Among 15 crystals that contain zinc, we are looking for one whose band gap is 1.069 eV, to within 0.200 eV. Each candidate is calculated in turn with PBE+U in VASP. The atomic positions and cell shapes were relaxed in advance, using PBEsol.

The following table gives the known mean atomic mass for every candidate.

| candidate | mean atomic mass (u) |
|---|---|
| ZnCdTe2 (P3m1) | 108.2 |
| ZnSiO3 (R-3) | 28.3 |
| Zn5Hg2TeS6 (R3m) | 74.9 |
| ZnGeO3 (R-3) | 37.2 |
| ZnCoPb2O4 (P4/mmm) | 75.3 |
| MgZn2O3 (Imm2) | 33.8 |
| MnZnCdS3 (Imm2) | 54.8 |
| Zn4TeSe2S (Cm) | 72.4 |
| Rb2MgZnF6 (P4/mmm) | 37.5 |
| Mg3ZnO4 (Pmmm) | 25.3 |
| ZnBe3Se2S2 (R3m) | 39.3 |
| ZnCoPb2Se4 (P4/mmm) | 106.8 |
| ZnCu3O4 (Pmmm) | 40.0 |
| ZnCdO2 (Pmn2_1) | 52.4 |
| Zn3CdS3O (Amm2) | 52.6 |

Among crystals that contain zinc, a higher mean atomic mass usually goes with a smaller band gap, according to earlier results. This helps us decide which candidate to try next. The search opens with ZnGeO3, whose calculated band gap is 2.812 eV. We are too high, which points to a crystal with a higher mean atomic mass. With 72.4 u, Zn4TeSe2S fits, and it gives 1.186 eV. So this crystal is the one we were searching for, and we can stop here.